At which biaxial strain in the (0001) plane does the mean nearest-neighbour distance of Si2GeSn2 (R3m) come to 2.5551 Å, within 0.0020 Å? We answer this with calculations using GFN1-xTB in tblite. Only the settings -2, -1, 0, +1 and +2 % were available for the calculations.

Our first run is at -2 %, and it comes out at 2.5173 Å. The value so far is too low. Since stretching a crystal usually moves its atoms apart, the next setting should lie on the side that corrects this, so we try 0 %, which gives 2.5382 Å. The straight line through the last two points meets the target at roughly +1.6 %. At +2 %, the closest available setting, the result is 2.5545 Å. The result is within the tolerance, so the search is complete after three runs in total.

The table below lists all the runs described above, in the order in which they were made.

```
strain (%)  mean nearest-neighbour distance (Å)
-2                                       2.5173
0                                        2.5382
2                                        2.5545
```